We look for the pressure that brings the minimum optical phonon frequency of Mg (hcp) to 137.43 cm⁻¹. A deviation of 0.90 cm⁻¹ is allowed. The method is r2SCAN, in GPAW 26.7.0. We can run the calculation at 0, 2, 4 and 8 GPa only.

First run: 4 GPa. Result: 146.35 cm⁻¹. This is too high. One run does not show which way to go. So a second run is made at 8 GPa. It gives 154.70 cm⁻¹. From the last two runs, a straight line puts the target at about −0.3 GPa. The nearest setting is 0 GPa. There we get 137.13 cm⁻¹. This is within the tolerance of the target value. We stop here after three runs.